You want to know what biaxial strain in the (0001) plane brings the mean nearest-neighbour distance of LiScS2 (P3m1) to 2.3854 Å, give or take 0.0009 Å. I find out with PBE+D3(BJ) in GPAW 26.7.0. I can run the calculations at -1, 0, +1 and +2 % and at no other settings.

At 0 %, the first run comes out at 2.3925 Å.

The value so far is too high. Since stretching a crystal usually moves its atoms apart, I move to -1 %, which gives 2.3854 Å. That result is close enough to 2.3854 Å, and the search ends after two runs.